## Searching crystals of three elements for a target effective hole mass

This section identifies which of 8 crystals of three elements has an effective hole mass of 0.517 mₑ, within 0.040 mₑ. We calculated candidates one by one with r2SCAN in VASP 6.6.1. The candidates and their band gap, taken from earlier calculations, are given below.

```
candidate,band gap (eV)
GaCuTe2 (I-42d),0.720
Si3Ge3N8 (Pm),3.867
AlSbO3 (cubic perovskite),1.442
BiPO4 (Cmcm),4.344
Ti3SiO8 (C2/m),1.854
Mg4TeSe3 (P-43m),2.692
Li2Ta4O11 (R-3c),3.932
Al5As2P3 (R3m),1.611
```

We guided the choice by a trend seen in earlier results for crystals of three elements. Those with a larger band gap mostly show a larger effective hole mass.

1. For BiPO4, the first candidate, the effective hole mass is 0.717 mₑ.
2. The value is too high. The next candidate, Si3Ge3N8, has a smaller band gap of 3.867 eV and gives 1.291 mₑ.
3. For Si3Ge3N8, the value went the wrong way. The band gap alone does not decide the result. To lower the result, we chose Mg4TeSe3, whose band gap is smaller (2.692 eV). This gives 0.534 mₑ.

The result is within the tolerance, so the search ends with this crystal after three runs.